At which biaxial strain in its plane does the ionisation energy of ZnHgBr4 (single layer) come to 6.795 eV, within 0.010 eV? Calculations with PBEsol in GPAW 26.7.0 answer this. Runs are available only at the following settings: 0, +1.2, +2.4 and +3.6 %.

The first calculation is done at 0 % and comes out at 6.749 eV. A first run at the edge of the range gave too low a value. There is nothing further out to try, so the search moves inward to +1.2 %, which yields 6.822 eV. Here the search runs out of settings. The result for 0 % and the result for +1.2 % sit on either side of 6.795 eV, but neither is within the tolerance. Of the two, +1.2 % comes closest with 6.822 eV. Joining the two results with a straight line reaches 6.795 eV near +0.8 %.